# Tuning the maximum zone-centre phonon frequency without LO shift of MgSiN2 (I-42d) by pressure

The maximum zone-centre phonon frequency without LO shift of MgSiN2 (I-42d) should come to 886.76 cm⁻¹, within 2.00 cm⁻¹. The pressure that achieves this is sought with PBE in Quantum ESPRESSO. Runs are possible only at 0, 2.5, 5 and 7.5 GPa.

Run one: 2.5 GPa, giving 863.45 cm⁻¹. The value falls short of the target. To find the direction, a second run is made at 0 GPa. Result: 851.61 cm⁻¹. By a linear estimate, the target lies near 7.4 GPa. The next run uses the nearest setting, 7.5 GPa, and returns 885.56 cm⁻¹. This lies within the tolerance. Done in three runs.